### Searching among crystals of the NiAs type for a chosen maximum zone-centre phonon frequency without LO shift

We seek a crystal with a maximum zone-centre phonon frequency without LO shift of 297.04 cm⁻¹, within 8.00 cm⁻¹, among 11 crystals of the NiAs type. Each candidate is calculated in turn with MACE-MPA-0, using MACE 0.3.16. Earlier calculations give the mean nearest-neighbour distance of each candidate. The values are listed below.

```
candidate	mean nearest-neighbour distance (Å)
TaP	2.51
NbS	2.53
NbCu	2.50
CoRu	2.58
PdS	2.56
CuSn	2.64
FeAs	2.44
ScTe	2.95
PdSb	2.79
ZrS	2.64
NiSb	2.61
```

In crystals of the NiAs type, the maximum zone-centre phonon frequency without LO shift and the mean nearest-neighbour distance have mostly varied in opposite directions in earlier results. The search relies on this tendency when choosing candidates.

ScTe is calculated first. The result is 180.59 cm⁻¹. Since the result is too low, a candidate with a smaller mean nearest-neighbour distance is chosen. PdSb has a mean nearest-neighbour distance of 2.79 Å and gives 187.30 cm⁻¹. The result is below the target. Moving to a smaller mean nearest-neighbour distance leads to CoRu, whose mean nearest-neighbour distance is 2.58 Å. The calculation gives 213.75 cm⁻¹. Too low a value calls for a smaller mean nearest-neighbour distance. The candidate NbCu, with 2.50 Å, is calculated next and gives 297.73 cm⁻¹. This crystal is therefore the one sought, and the search ends.